Here we search 12 crystals of space group Imm2 that contain tellurium for one with an effective electron mass of 0.154 mₑ, with a tolerance of 0.008 mₑ. Each step is a PBE calculation in VASP 6.6.1 for a single candidate.

Here is the band gap for each candidate, as found in earlier calculations.

\begin{tabular}{lr}
\hline
candidate & band gap (eV) \\
\hline
Zn3Cd4Te7 & 0.7 \\
Zn4HgTe5 & 0.5 \\
Cd3TeSeS & 0.4 \\
MgZn4Te4Se & 1.2 \\
Mg3TeSeS & 1.9 \\
Zn3Cd2TeSe4 & 0.5 \\
Zn5TeSe3S & 1.0 \\
Zn4CdTe4S & 0.9 \\
Mg4Te2SeS & 0.9 \\
Zn2BeTeS2 & 1.3 \\
Mg5TeSeS3 & 1.6 \\
ZnCd2TeSe2 & 0.4 \\
\hline
\end{tabular}

Among crystals of space group Imm2 that contain tellurium, earlier results show that the effective electron mass is mostly larger when the band gap is larger. This guides our choice of candidate.

The first candidate is Cd3TeSeS, and its effective electron mass comes out as 0.059 mₑ.

We are below the target, so we go to Zn5TeSe3S, whose band gap of 1.0 eV is larger. This gives 0.096 mₑ.

If the band gap and the result were linked by a straight line, the target would sit at about 1.9 eV. We choose Mg3TeSeS, whose band gap of 1.9 eV is closest, and get 0.216 mₑ.

A linear estimate from the last two results suggests a band gap of about 1.4 eV. Among the crystals still left, Zn2BeTeS2 is nearest, at 1.3 eV. Its result is 0.204 mₑ.

We are above the target, so we go to MgZn4Te4Se, whose band gap of 1.2 eV is smaller. This gives 0.099 mₑ.

The search is now finished, and it has not found the crystal we were after. From the rule behind the search and the values computed so far, the band gap should fall between 1.2 eV and 1.3 eV. Checking the remaining candidates shows that none of them is in this range. The nearest result came from Zn2BeTeS2, at 0.204 mₑ.